The task is to find, among 14 crystals of space group Pm-3m, one with a Young's modulus of 85 GPa, within 10 GPa. Candidates are calculated one by one with PET-OMat-S in UPET 0.3.1. For each candidate, the mean nearest-neighbour distance is known from earlier calculations. The table shows these values.

| candidate | mean nearest-neighbour distance (Å) |
|---|---|
| GaCd3N | 2.52 |
| Sr4TeSe3 | 3.21 |
| CoNi3Si8 | 2.32 |
| Fe3PdN | 2.10 |
| Mg3AsH3 | 2.47 |
| Sr3AsBr3 | 3.15 |
| TiTa3B4 | 2.29 |
| GaAl3As4 | 2.66 |
| Hf3TiN4 | 2.24 |
| HfCo3C | 2.07 |
| As | 2.73 |
| Co3NiSi8 | 2.32 |
| Zr4C3N | 2.34 |
| YSc3N | 2.52 |

The choice is guided by earlier results. For crystals of space group Pm-3m, a larger mean nearest-neighbour distance mostly means a lower Young's modulus.

We start with Sr3AsBr3, which gives 47 GPa. Too low. Next comes As, whose mean nearest-neighbour distance is smaller at 2.73 Å. Its result is 84 GPa. The result matches the target within the tolerance. The search ends with this crystal after two runs.